Among 9 crystals of space group R3m, which one reaches a band gap of 0.24 eV within 0.04 eV? The band gap is calculated for a single candidate at a time, using LDA in CP2K 2026.2. Before these calculations, the structures were relaxed with a different method, PBE. Each candidate comes with a known mean atomic mass, as listed below.

| candidate | mean atomic mass (u) |
|---|---|
| Ga3In4As7 | 85.2 |
| YSc2Ga2N5 | 38.8 |
| Al3InSb4 | 85.4 |
| Al3InAs4 | 61.9 |
| Al3InP4 | 40.0 |
| Ga3Sb4As7 | 87.2 |
| Cd2TeSe | 107.8 |
| Al4GaSb2As3 | 64.6 |
| ZnS | 48.7 |

Among crystals of space group R3m, a higher mean atomic mass has mostly gone together with a smaller band gap in earlier results. This helps us decide which candidate to try.

Our first choice is Al3InAs4. Its band gap is 0.63 eV. That is too high, so next comes a crystal with a higher mean atomic mass: Ga3In4As7, whose mean atomic mass is 85.2 u. It gives 0.00 eV. To bring the result up, we choose Al4GaSb2As3, whose mean atomic mass is lower at 64.6 u. The calculation gives 0.26 eV. The value agrees with the target within the tolerance, and the search is complete after three runs.